The task is to find, among 9 crystals of space group P3_121, a crystal whose mean nearest-neighbour distance is 1.83 Å within 0.03 Å. I run PET-OMat-S+D3(BJ) in UPET for one candidate after another.

The mean atomic mass of each candidate is already known and listed below.

| candidate | mean atomic mass (u) |
|---|---|
| SiS2 | 30.7 |
| Te | 127.6 |
| S | 32.1 |
| SrLi2SiO4 | 24.2 |
| SiSe2 | 62.0 |
| SiO2 | 20.0 |
| AlSbO4 | 35.5 |
| Hg3SO6 | 73.0 |
| Se | 79.0 |

Among crystals of space group P3_121, earlier results show that a higher mean atomic mass mostly comes with a larger mean nearest-neighbour distance. So I use the mean atomic mass to decide which candidate to try.

1. I start with S. The calculation gives 2.08 Å.
2. Since the value is too high, I move to SiO2, whose mean atomic mass is lower at 20.0 u. The result is 1.62 Å.
3. A straight line through the last two results puts the target at a mean atomic mass of about 25.5 u. Of the candidates left, SrLi2SiO4 comes nearest (24.2 u), and it gives 1.83 Å.

So this crystal is the one I wanted, and I stop here.